# Searching crystals of 5 elements for a target effective electron mass

We search 13 crystals of 5 elements for one with an effective electron mass of 0.638 mₑ, within 0.020 mₑ, and calculate each candidate in turn with GLLB-SC in GPAW. The crystal structures used here are relaxed beforehand with r2SCAN.

The table below lists the minimum direct gap of each candidate from earlier calculations.

<table>
<tr><th>candidate</th><th>minimum direct gap (eV)</th></tr>
<tr><td>Mg3Zn2CdSe3S3 (P31m)</td><td>3.2</td></tr>
<tr><td>Ba2SrSi6N2O12 (P3)</td><td>8.4</td></tr>
<tr><td>BaSrZrTiO6 (F-43m)</td><td>4.8</td></tr>
<tr><td>Mg3ZnCd2Se3S3 (Cm)</td><td>3.2</td></tr>
<tr><td>ZnBe5Cd3Hg3S12 (P31m)</td><td>1.8</td></tr>
<tr><td>ScAlGaInAs4 (Pm)</td><td>1.2</td></tr>
<tr><td>CsRbSiI5Br (Imm2)</td><td>1.2</td></tr>
<tr><td>Ge2Sn6Te2Se5S (Pm)</td><td>1.4</td></tr>
<tr><td>Mg2ZnCdSeS3 (Cm)</td><td>3.8</td></tr>
<tr><td>Zn2CdHg3Se3S3 (P31m)</td><td>0.8</td></tr>
<tr><td>KSrCO3F (P-6m2)</td><td>8.8</td></tr>
<tr><td>CsKSnH6O6 (R3)</td><td>7.0</td></tr>
<tr><td>MgCdGeSnO6 (R3)</td><td>3.6</td></tr>
</table>

The choice of candidates follows earlier results for crystals of 5 elements, in which those with a larger minimum direct gap mostly show a larger effective electron mass.

We start with Zn2CdHg3Se3S3, which gives 0.068 mₑ. This is too low, so we move to a crystal with a larger minimum direct gap: Ba2SrSi6N2O12, with 8.4 eV. It gives 0.494 mₑ. Since the value is too low, we try KSrCO3F, which has a larger minimum direct gap (8.8 eV). It gives 0.649 mₑ. The search therefore ends with this crystal as the one we are looking for.